This search covers 13 films with (11-20) faces. It seeks an ionisation energy of 3.106 eV (tolerance 0.100 eV) and calculates it with r2SCAN in VASP for one candidate at a time. Candidates and their band gap, known from earlier calculations:

```
candidate	crystal structure	film	band gap (eV)
Ga4SbAsP2(11-20)	R3m	6.1 Å	0.47
AlInAsP(11-20)	P3m1	4.1 Å	2.32
MgZnTe2(11-20)	P3m1	4.4 Å	3.36
Rb2PdC2(11-20)	P-3m1	8.0 Å	1.04
Al3Ga2Sb5(11-20)	R3m	8.7 Å	0.94
KClO3(11-20)	R3m	14.3 Å	5.78
In2AsP(11-20)	R3m	8.4 Å	1.38
ZnSiN2(11-20)	P3m1	7.6 Å	1.41
MgZnSeS(11-20)	R3m	8.0 Å	3.11
LiTaO2(11-20)	P6_3/mmc	7.2 Å	0.26
AlCdAsSe(11-20)	R3m	8.2 Å	2.08
ZnGeN2(11-20)	R3m	6.4 Å	0.96
PbS(11-20)	P6_3mc	4.1 Å	2.12
```

The choice is guided by earlier results for films with (11-20) faces: where the band gap is larger, the ionisation energy is mostly higher as well.

Ga4SbAsP2(11-20) is run first and yields 5.285 eV.

The result exceeds the target, so the search moves to a smaller band gap: LiTaO2(11-20) (0.26 eV) yields 3.111 eV.

This is the crystal that was sought, and the search ends.